Calculations at the PBE level in GPAW are used here to find at which pressure the volume per atom of TiAl (P4/mmm) equals 16.003 Å³, within 0.040 Å³. At present, the calculations can be carried out at 0, 1.5, 3 and 6 GPa only.

A first run at 0 GPa comes out at 16.232 Å³. At present the value is too high. Physics tells us that pressure lowers the volume per atom, so 3 GPa comes next. Its result is 15.832 Å³.

The linear estimate through the last two points is about 1.7 GPa. At 1.5 GPa, the nearest setting available, the result is 16.026 Å³. Here the result falls within the tolerance around the target 16.003 Å³, and the search ends.